From 10 sheets that contain cadmium, a crystal with an ionisation energy of 6.3 eV, within 0.1 eV, is to be found. Candidates are calculated singly with PBE+D3(BJ) in VASP 6.6.1. The table below lists the band gap of every candidate, as obtained in earlier calculations.

```
candidate,form,band gap (eV)
CdBiClO2,2 layers,3.032
CdF2,"parallel, F over a deeper F",3.466
MgCd2Cl6,single layer,4.149
CdGeCl6,single layer,2.606
CdSbSe3,single layer,0.895
ZnCdBr4,2 layers,3.111
CdI2O6,2 layers,3.261
Cd2HgCl6,single layer,2.893
CdI2,"turned 180°, I over a deeper I",2.309
ZnCd3Cl8,single layer,3.987
```

The choice is guided by a trend seen in earlier results for sheets that contain cadmium: the band gap and the ionisation energy mostly rise together.

The search starts with CdSbSe3, for which 5.7 eV is obtained.

Since the value is too low, CdI2 is calculated next for its larger band gap of 2.309 eV. The result is 6.2 eV.

The crystal sought is thus identified after two runs.